Which of 12 point defects in crystals that contain aluminium has a maximum gap near the Fermi level of 3.0 eV (tolerance 0.1 eV)? Candidates are evaluated sequentially with LDA in SIESTA 5.4.2.

The distance to the site's neighbours of the candidates, known from previous calculations, is listed below.

| candidate | crystal structure | defect | mean distance to neighbours (Å) |
|---|---|---|---|
| GaAlSb2 | R3m | 25% Zn | 2.6005 |
| Sc3Al2N5 | R-3m | 20% O | 2.2025 |
| GaAlN2 | P-4m2 | 12.5% Ge | 1.8945 |
| Al2InN3 | Cmc2_1 | 8.33% O | 1.9913 |
| AlIn3P4 | R3m | Zn-doped, cell of 32 atoms | 2.3907 |
| AlGa2In2N5 | Imm2 | 20% C | 2.0651 |
| Al3InO6 | R3 | 8.33% N | 2.0001 |
| AlIn5P6 | Pm | Cd-doped, cell of 24 atoms | 2.5015 |
| InAlSb2 | P3m1 | 25% Zn | 2.6127 |
| Ba2AlSbO6 | Fm-3m | Zn-doped, cell of 40 atoms | 2.0324 |
| Al3InAs4 | P-43m | Si-doped, cell of 32 atoms | 2.4475 |
| ScAlGa2O6 | R3 | 16.7% N | 2.0219 |

Candidates are ordered using a trend found earlier for point defects in crystals that contain aluminium, in which a larger distance to the site's neighbours mostly goes with a smaller maximum gap near the Fermi level.

1. The search starts with InAlSb2 with 25% Zn: 0.6 eV.
2. The last value lies below the target. Moving to a smaller distance to the site's neighbours, GaAlN2 with 12.5% Ge (1.8945 Å) is calculated, and 3.0 eV is obtained.

As this result lies within tolerance of the target value, this crystal is the one sought.